Here the biaxial strain in the (0001) plane is varied until the strain normal to the plane of LaNdO3 (P3m1) lies within 0.1 % of 0.6 %. Every run uses PBE and the program VASP. Only the settings -1, -0.5, +0.5 and +1 % can be computed. Intermediate values are not available.

Starting at +0.5 %, the result is -0.6 %. Our value is too low at this stage. Since a crystal that is stretched in a plane usually gets thinner across it, the next setting to try is -1 %, and it gives 1.1 %. The straight line through the last pair of points crosses the target at about -0.56 %, so the next run is at -0.5 %, the nearest setting. It yields 0.6 %. This is within the tolerance, so the search stops here.